## Finding the biaxial strain in the plane normal to [001] that gives MoTe2 (P6_3/mmc) a chosen width of the top valence band

Let's find the biaxial strain in the plane normal to [001] at which the width of the top valence band of MoTe2 (P6_3/mmc) hits 1.06 eV, within 0.01 eV. We use the unnamed code with PBE+D3(BJ) for each run. Keep in mind that runs are possible only at 0, +0.6, +1.8, +2.4 and +3 %, and at no other setting.

We begin at 0 %, which gives 1.03 eV. Starting at the edge of the available settings gave a value below what we want. Nothing lies past that edge, so the search can only continue inward, with +1.8 %. That run gives 1.19 eV. If we draw a straight line through the last two points, it hits the target near +0.34 %. So we run at +0.6 %, the closest available setting, and get 1.06 eV. Close enough, so no further runs are needed.